This section determines the strain along [100] under uniaxial stress that brings the volume per atom of In2SeS (Pm) to 28.44 Å³, to within 0.02 Å³, using MACE-MPA-0+D3(BJ) as implemented in MACE. Calculations are available only at the settings -3, -2, -1 and 0 %.

Starting at 0 %, the calculation produces 28.58 Å³. It is established that stretching a crystal usually gives it more volume. Since the value so far is too high, the search moved to −1 %, where the calculation gave 28.44 Å³. This meets the target of 28.44 Å³ within the tolerance, and the search concludes after two runs.